At which biaxial strain in the (100) plane does the volume per atom of GaCuSeS (Cc) come to 21.589 Å³, within 0.070 Å³? Runs with RPBE in SIESTA were made to find out. The set of settings was fixed in advance at -2.4, -1.2, 0, +1.2 and +2.4 %, so runs could be made at these values only.

The run at 0 % came first and gave 22.323 Å³. The next setting, -1.2 %, was chosen on the side indicated by the fact that stretching a crystal usually gives it more volume, as the value so far was too high. It gave 21.954 Å³. The last two runs, joined by a straight line, met the target near -2.4 %. The next run used -2.4 %, as near as was available, and gave 21.589 Å³. This was close enough to 21.589 Å³, and the search was closed after three runs.